Search for a specified refractive index at 193 nm in crystals that contain gallium

The aim is to find, among 11 crystals that contain gallium, one whose refractive index at 193 nm equals 2.407 within 0.070. Candidates are calculated one at a time with r2SCAN, using VASP 6.6.1.

Earlier calculations give the band gap for every candidate, as listed in the following table.

| candidate | structure | band gap (eV) |
|---|---|---|
| PrGaO3 | cubic perovskite | 0.00 |
| GaBSbAs | Pmm2 | 0.00 |
| GaCd2AgO4 | Aem2 | 0.00 |
| AlGa4In3Sb8 | Pm | 0.00 |
| GaInAu2S4 | I-42m | 0.00 |
| GaN | zinc blende | 2.12 |
| GaInCuO4 | R3m | 0.00 |
| GaInSbAs | Pmm2 | 0.00 |
| AlGa2Ag3S6 | P31c | 1.50 |
| GaCd2AgO4 | I-42m | 0.00 |
| GaCd2AgO4 | Ama2 | 0.00 |

Among crystals that contain gallium, a larger band gap mostly goes with a higher refractive index at 193 nm, according to earlier results. The search uses this trend. As the first candidate, GaBSbAs has a refractive index at 193 nm of 1.261. Since the result falls short of the target, the next candidate has a larger band gap. This is AlGa2Ag3S6 (1.50 eV), which gives 2.429. This crystal meets the target, and no further candidates are examined.